Among 12 crystals that contain arsenic, we seek one whose effective electron mass is 0.37 mₑ within 0.03 mₑ, calculating candidates one by one with PBE in VASP 6.6.1.

Earlier calculations give the band gap of each candidate, listed in the table below.

```
candidate           band gap (eV)
Al4InAs2P3 (R3m)            1.348
Ba2TaAsS6 (R-3)             0.727
Hf2AsBrO2 (P2_1)            1.165
Be2SiGeAs4 (I-4)            0.576
Al4Ga3As7 (R3m)             0.784
KAs2HO6 (P2_1/c)            2.704
AlIn3As2P2 (Pmm2)           0.369
Al5InSb5As (Cm)             0.504
Ba4MgZnAs4 (I222)           0.712
Al8GaInAs10 (Cm)            1.187
Al3Ga2Sb2As2P (Cm)          0.308
ScAlAs2 (P3m1)              1.521
```

Among crystals that contain arsenic, a larger band gap mostly goes with a larger effective electron mass, according to earlier results. The search uses this trend to pick the next candidate.

Calculation starts with Be2SiGeAs4, whose effective electron mass comes out at 0.30 mₑ.

Since the result falls short of the target, the next choice is Ba4MgZnAs4, whose band gap of 0.712 eV is larger. It yields 0.37 mₑ.

This crystal is the one sought, which ends the search after two runs.